This section determines the pressure at which the volume per atom of Li2Co3NiO8 (R3m) reaches 9.348 Å³, within 0.020 Å³, using PBE calculations in VASP. Runs can be carried out at 0, 1.5, 3, 4.5 and 6 GPa, and at no other setting.

A first calculation at 6 GPa yields 8.982 Å³. It is known that pressure lowers the volume per atom. As the result so far is too low, the search moves to 3 GPa, where the value is 9.154 Å³.

A straight line through the last two runs reaches the target at about −0.4 GPa. The nearest available setting is 0 GPa, which gives 9.351 Å³. With the result inside the tolerance, the search is complete after three runs.